# The strain along [010] under uniaxial stress needed for a given uniaxial stress of FePI (Pmn2_1)

The question here is at which strain along [010] under uniaxial stress the uniaxial stress of FePI (Pmn2_1) reaches -1.7 GPa, within 0.2 GPa. Calculations with r2SCAN in VASP answer it. One thing to be aware of is that the setting cannot be varied freely. Runs are possible at -2, -1, +1 and +2 % and at no other values.

Starting at +2 %, the value is 1.6 GPa. The current result is too high, and more stretching needs more tensile stress. Putting those two together, the next setting to try was -1 %. It gave -0.9 GPa.

The last two points, joined by a straight line, hit the target at about -2.0 %. The nearest setting to that is -2 %, which comes out at -1.8 GPa. This result is within the tolerance, which ends the search.

Here are the same runs again as a table, in the order they were done.

```
strain (%),uniaxial stress (GPa)
2,1.6
-1,-0.9
-2,-1.8
```